We look for the strain along [1-100] under uniaxial stress at which ScAlO3 (R3c) has a band gap of 4.70 eV (to within 0.01 eV), using PBE in SIESTA. Before the calculations, the structures were relaxed using r2SCAN. Runs can be performed at -1, 0, +1 and +2 %, but not at any intermediate setting.

Our first run is at +1 % and gives 4.67 eV. This is too low, and one run does not show which way to go, so we try -1 %, which gives 4.75 eV.

A linear estimate from the last two results points to about +0.2 %, so we run at 0 % and obtain 4.72 eV. The search ends without a match. Results for 0 % and +1 %, two adjacent settings, enclose 4.70 eV but both miss the tolerance. We report 0 %, at 4.72 eV, as the closest, and estimate from a straight line that the target would be reached at about +0.4 %.